Out of 11 crystals that contain nickel, I looked for one with a phonon-limited resistivity at 300 K of 12.50 μΩ cm, within 0.80 μΩ cm. Each candidate was calculated in turn using r2SCAN in the unnamed plane-wave code. Values of the Drude plasma energy from earlier calculations are available for all the candidates and are listed in the table.

| candidate | Drude plasma energy (eV) |
|---|---|
| TiAl3Ni2 (P4/mmm) | 4.49 |
| In3CoNi2 (Cmmm) | 4.56 |
| In3NiCu (P3m1) | 5.69 |
| ZrNi4Cu (F-43m) | 3.83 |
| Ni3AuSn2 (P6/mmm) | 4.67 |
| TiNiSi4 (R-3m) | 3.25 |
| Ti2NiW (P4/mmm) | 4.89 |
| NiCu2Pt (P4/mmm) | 6.12 |
| In3NiPd (P3m1) | 5.40 |
| In3Ni2 (P-3m1) | 5.16 |
| NiCu3 (Cmmm) | 6.10 |

In earlier results for crystals that contain nickel, the Drude plasma energy and the phonon-limited resistivity at 300 K mostly move in opposite directions, with a higher Drude plasma energy going with a lower phonon-limited resistivity at 300 K, and this guided the choice. First, Ti2NiW was calculated, and the result is 24.84 μΩ cm. As this is too high, a crystal with a higher Drude plasma energy was needed, and NiCu3, at 6.10 eV, gives 2.88 μΩ cm. The last two results give a linear estimate of about 5.57 eV for the Drude plasma energy. Among those left, In3NiCu comes nearest at 5.69 eV, and its result is 6.94 μΩ cm. A linear estimate based on the last two results suggests a Drude plasma energy of about 5.13 eV. Of the remaining crystals, In3Ni2 (5.16 eV) lies nearest to this, and its result is 7.15 μΩ cm. The search therefore ended without a match. On the basis of the results so far and the rule guiding the search, the crystal being sought should have a Drude plasma energy between 4.89 eV and 5.16 eV, yet none of the untried candidates falls within that range. The closest result was that of In3Ni2, at 7.15 μΩ cm.